## Locating a wanted minimum direct gap among crystals that contain cadmium

We look for the crystal among 10 crystals that contain cadmium whose minimum direct gap is 0.912 eV, within 0.050 eV, and calculate the minimum direct gap of one candidate at a time with PBEsol in GPAW 26.7.0. Earlier calculations supply the volume per atom for all candidates, and the table below lists them.

| candidate | volume per atom (Å³) |
|---|---|
| Cd5Te4Se (R3m) | 32.64 |
| Cd4SnS6 (Cc) | 24.08 |
| ZnCd3Se3S (Cm) | 25.62 |
| Zn3Cd3Se2S4 (P3m1) | 22.92 |
| Zn2Cd2Se3S (Pm) | 24.26 |
| MgBeCd2Se4 (Pmm2) | 24.40 |
| Cd3HgSe2S2 (P3m1) | 26.52 |
| BaCdBiF (P4/nmm) | 26.01 |
| BaMgCdTeO6 (F-43m) | 12.54 |
| CaCdC2O6 (R-3) | 11.77 |

The search draws on a trend among crystals that contain cadmium: in earlier results, those with a larger volume per atom mostly show a smaller minimum direct gap. We begin with Zn3Cd3Se2S4 and obtain 1.114 eV. That is too high, so the next candidate has a larger volume per atom: Zn2Cd2Se3S, at 24.26 Å³. It gives 0.878 eV. This meets the target of 0.912 eV, so this crystal is the one sought.